Calculations (HSE06, the unnamed code) are used to find at which share of Al replaced by Pb the density of states near the Fermi level of AlIr (CsCl type) equals 0.27 states/eV per atom, to within 0.01 states/eV per atom. No settings other than 0, 3.12, 6.25 and 12.5 % can be run.

Starting at 6.25 %, a value of 0.37 states/eV per atom is found. The value is above the target. A second run at 3.12 % is made to find the direction and gives 0.27 states/eV per atom. This meets the target of 0.27 states/eV per atom within the tolerance. No further runs were made.